The task is to determine the biaxial strain in its plane that brings the band gap of PtSnSe4 (single layer) to 0.998 eV ± 0.007 eV, by calculations with PBE in CP2K 2026.2. Only the settings -1.2, 0, +1.2 and +2.4 % can be computed.

The search begins at -1.2 %, which gives 0.857 eV. A value too low at the extreme setting leaves settings on one side only. Of these, +1.2 % comes next. Its result is 0.969 eV. The target has not yet been reached in this direction, so +2.4 %, further along, is tried next and gives 1.001 eV. This meets the tolerance. The search is complete.